Finding a crystal with a chosen substitution energy among germanium-doped crystals

Among 12 germanium-doped crystals, we look for one with a substitution energy of 2.83 eV within 0.10 eV, calculating the substitution energy with PBE in CP2K for one candidate at a time.

Previous calculations already determine the change in volume per atom for every candidate, which the table summarises.

| candidate | crystal structure | defect | change in volume (%) |
|---|---|---|---|
| Al2SbP | R3m | Ge-doped, cell of 28 atoms | -1.89 |
| PdRuSi4 | R-3m | Ge-doped, cell of 24 atoms | 1.02 |
| Al2Ga2SiO8 | C2/m | Ge-doped, cell of 26 atoms | 1.61 |
| Na3AsS4 | I-43m | Ge-doped, cell of 32 atoms | -0.61 |
| Lu4P2S3 | P-6m2 | Ge-doped, cell of 27 atoms | 1.47 |
| Si5Sn | Fmm2 | Ge-doped, cell of 36 atoms | 0.43 |
| CaAl2 | cubic Laves | Ge-doped, cell of 24 atoms | -0.34 |
| Al3SbAs2 | I-4m2 | Ge-doped, cell of 30 atoms | -1.42 |
| In5As2P3 | R3m | Ge-doped, cell of 30 atoms | -0.05 |
| AlInCdO4 | R3m | Ge-doped, cell of 28 atoms | 1.95 |
| Cu3SbSe4 | I-42m | Ge-doped, cell of 32 atoms | -1.87 |
| CoCuSi4 | R-3m | Ge-doped, +4.5% biaxial strain in the (0001) plane, cell of 24 atoms | 0.60 |

Earlier results for germanium-doped crystals show that those with a larger change in volume per atom mostly have a higher substitution energy. This guides the choice of candidates. The search starts at Ge-doped PdRuSi4, whose substitution energy is 0.39 eV. We continue with Ge-doped Al2Ga2SiO8, whose change in volume per atom is larger at 1.61 %, because the last result is too low. This yields 2.84 eV. With this value within the tolerance, the search has found its crystal after two runs.